The question is which thickness of a film with (11-20) faces gives CdGeN2 (P3m1) an ionisation energy of 5.4 eV, within 0.1 eV. It is answered by calculations with PBEsol, carried out in CP2K 2026.2. Calculations are available only at the following settings: 4.9, 6.6, 8.2 and 9.9 Å.

Starting at 9.9 Å, the result is 5.0 eV. The first run was made at a setting at one end of the range, and its value was too low, so only settings on one side remain. The next run therefore uses 8.2 Å, which gives 5.1 eV. The last step went the right way but not far enough, so the next run is at 6.6 Å. It gives 5.2 eV. Continuing in the same direction, the next run is made at 4.9 Å, and gives 5.4 eV. The result agrees with the target of 5.4 eV within the tolerance, so the search stops here.